**The pressure at which HfSe2 (CdI2 type) reaches the wanted lattice parameter a**

The lattice parameter a of HfSe2 (CdI2 type) should come to 3.707 Å, within 0.004 Å. I searched for the pressure that does this, using PET-OMat-S+D3(BJ) in UPET 0.3.1. We can only run it at 0, 1, 2 and 4 GPa.

First I tried 0 GPa. The result was 3.725 Å. We are too high at this point. It is known that pressure usually shortens the lattice parameters. That points to 2 GPa, which gives 3.687 Å. A straight line through the last two runs reaches the target at about 0.9 GPa. The nearest available setting is 1 GPa. It gave 3.706 Å. This lies within the tolerance of the target. The search took three runs.

For reference, this is the full list of runs in the order they were done.

```json
[
  {"pressure (GPa)": 0, "a (Å)": 3.725},
  {"pressure (GPa)": 2, "a (Å)": 3.687},
  {"pressure (GPa)": 1, "a (Å)": 3.706}
]
```